Maximum atomic spin moment of MnBi (NiAs type) as a function of pressure

For MnBi (NiAs type), the pressure is sought at which the maximum atomic spin moment equals 3.528 μB, within 0.010 μB. Calculations with PBEsol, carried out in SIESTA, provide the answer. Only the settings 0, 1.5, 3, 4.5 and 6 GPa are accessible to calculation.

A first calculation at 0 GPa yields 3.647 μB. The search began at a setting at the edge of the range, where the value proved too high. This leaves settings on a single side, of which 1.5 GPa comes next. Its result is 3.602 μB. Drawing a straight line through the two most recent results, one expects the target at roughly 4.0 GPa. At 4.5 GPa, the nearest setting to this, the value is 3.506 μB. As 1.5 GPa and 4.5 GPa give results on opposite sides of the target, the next run is placed between them, at 3 GPa. Its result is 3.554 μB. No available setting meets the tolerance. The results for 3 GPa and 4.5 GPa, which are neighbours, enclose the target of 3.528 μB, and linear interpolation between them places it at about 3.8 GPa. The nearest result is that of 4.5 GPa, namely 3.506 μB.

A complete list of the runs, arranged in the order in which they were made, is given below.

| pressure (GPa) | max. spin moment of an atom (μB) |
|---|---|
| 0 | 3.647 |
| 1.5 | 3.602 |
| 4.5 | 3.506 |
| 3 | 3.554 |